### Setting the lattice thermal conductivity at 300 K of Al2GaP3 (P3m1): a search over strain along [0001] under uniaxial stress

The question is which strain along [0001] under uniaxial stress brings the lattice thermal conductivity at 300 K of Al2GaP3 (P3m1) to 42.0 W/(m K), within 0.2 W/(m K). Calculations with PET-OMAD-S+D3(BJ) in UPET answer it. The available settings are limited to 0, +1, +2 and +3 %.

Run 1 at 0 % yields 44.0 W/(m K). Run one sat at the edge of the available settings and came out too high. With one side left to search, +2 % is next. Result: 41.9 W/(m K). The target was 42.0 W/(m K). This result is within tolerance, and the search stops here.